Which of these 11 crystals that contain tin has a shear modulus of 109.9 GPa, to within 0.9 GPa? We find out by calculating candidates one after another with MACE-MPA-0 in MACE 0.3.16.

For each candidate, the mean nearest-neighbour distance from earlier calculations is listed below.

| candidate | structure | mean nearest-neighbour distance (Å) |
|---|---|---|
| SrTi2SnO6 | Amm2 | 1.983 |
| Si5Ge3Sn2 | R3m | 2.452 |
| GeSnSeS | P4/mmm | 2.850 |
| Mn3Cu3Sn2 | P-3m1 | 2.636 |
| YVNi2Sn2 | R3m | 2.526 |
| CdSnN2 | R3m | 2.111 |
| SiGeSn2O8 | Pm | 1.918 |
| Si6GeSn | P-42m | 2.423 |
| Sn8Pb2Te8SeS | Cmmm | 3.115 |
| Sn4TeSe2S5 | Cm | 2.656 |
| Si9Sn | R3m | 2.389 |

Earlier results for crystals that contain tin show that a larger mean nearest-neighbour distance mostly goes with a lower shear modulus. We use that to guide the choice.

The first candidate is YVNi2Sn2, and its shear modulus comes out at 36.1 GPa. Below target, so on to SiGeSn2O8, where the mean nearest-neighbour distance is smaller (1.918 Å). It gives 109.3 GPa. The search is done, since this crystal is the match. Total: two runs.